Determination of the biaxial strain in the (0001) plane that gives ScAl2Ga3N6 (P31m) a prescribed band gap

Calculations with PBE in CP2K are used to find the biaxial strain in the (0001) plane at which the band gap of ScAl2Ga3N6 (P31m) comes to 2.795 eV, allowing a deviation of 0.020 eV. The crystal structures had previously been relaxed with PBEsol, and these calculations were made on the relaxed structures. Only the settings -0.5, 0, +0.5 and +1 % are accessible to calculation.

The first run, at +0.5 %, gives 2.675 eV.
Being too low, this value calls for a second run, since the direction of change cannot be inferred from one result. At -0.5 % the value is 2.881 eV.
A straight line through the last two runs reaches the target at about -0.08 %. The nearest available setting is 0 %, which gives 2.783 eV.
The deviation from the target is within the tolerance, and the search ends here.

All runs discussed in this entry are summarised in the table below, in chronological order.

<table>
<tr><th>strain (%)</th><th>band gap (eV)</th></tr>
<tr><td>0.5</td><td>2.675</td></tr>
<tr><td>-0.5</td><td>2.881</td></tr>
<tr><td>0</td><td>2.783</td></tr>
</table>